The search looks among 12 crystals that contain lithium for one with a formation energy of −2.37 eV/atom, to within 0.09 eV/atom. Candidates are calculated one after the other with PBE in the unnamed code. Earlier calculations give the mean nearest-neighbour distance of each candidate, as listed below.

| candidate | structure | mean nearest-neighbour distance (Å) |
|---|---|---|
| Na2LiAgO2 | C2/c | 2.1225 |
| Na2LiRh3O6 | C2/m | 2.1383 |
| LiTa2Mo | Heusler | 2.7733 |
| LiZr2BiO6 | P4/mmm | 2.2228 |
| Li2Nb2PbO7 | I4/mmm | 2.0515 |
| Li2SnF6 | P-31m | 2.0189 |
| Li2CO3 | C2/m | 1.5540 |
| Sr3Li4PbN4 | I-42m | 2.1825 |
| LiGaAsCl | I2_12_12_1 | 2.4106 |
| Li6BiAs | P4/mmm | 2.7559 |
| LiTiO2 | I4_1/amd | 2.0341 |
| Na3LiH8Cl4O4 | C2/m | 1.4907 |

Among crystals that contain lithium, a larger mean nearest-neighbour distance has mostly gone with a higher formation energy in earlier results, and the search uses this as a guide.

The calculation for Li6BiAs, the first candidate, gives −0.60 eV/atom. Too high, so Li2Nb2PbO7 is tried next, with a smaller mean nearest-neighbour distance of 2.0515 Å. Its result is −2.32 eV/atom. This is the crystal the search was looking for, found after two runs.